The question is which of 10 crystals of space group F-43m reaches a band gap of 1.383 eV, within 0.100 eV. Candidates are calculated one after another using PBE in CP2K. The crystal structures had been relaxed with r2SCAN before these calculations.

For guidance, the known mean atomic mass of all candidates:

```
candidate   mean atomic mass (u)
SrCaZrTiO6                 36.28
LaNbAlPbO6                 56.20
BaNaNbBiO6                 55.82
SrCaZrHfO6                 49.34
Au5Sn                     183.93
CaAu5                     170.82
CdAu5                     182.88
BaNaZrBiO6                 55.65
NaLaHfSnO6                 55.51
NaLaZrHfO6                 52.76
```

Guide for the choice: in earlier results for crystals of space group F-43m, mean atomic mass and band gap mostly move in opposite directions, a higher mean atomic mass with a smaller band gap.

1. The search begins with NaLaHfSnO6, whose band gap is 3.822 eV.
2. Since the value is too high, CaAu5 is tried next for its higher mean atomic mass of 170.82 u. It gives 0.000 eV.
3. That is below the target, so the next candidate should have a lower mean atomic mass: LaNbAlPbO6, whose mean atomic mass is 56.20 u. It gives 0.000 eV.
4. To raise the result, the next crystal has a lower mean atomic mass: BaNaZrBiO6, at 55.65 u. Its calculation gives 1.444 eV.

Found after four runs: this crystal is within the tolerance of the target value.